### The strain along [001] under uniaxial stress at which PdPbO2 (Imma) reaches a given volume per atom

The question here is what strain along [001] under uniaxial stress brings the volume per atom of PdPbO2 (Imma) to 15.86 Å³, within 0.01 Å³. Runs with PBE in Quantum ESPRESSO are used to find it. Within this data set, results can only be looked up at -0.75, 0, +0.75 and +1.5 %.

Starting at 0 %, the calculation gives 15.81 Å³. The value so far is too low. Since stretching a crystal usually gives it more volume, the next run uses +1.5 %, which gives 15.90 Å³. Following a straight line through the two most recent runs, the target would be met at roughly +0.83 %. At +0.75 %, the nearest setting, the result is 15.86 Å³. The result is within the tolerance, so the search stops here.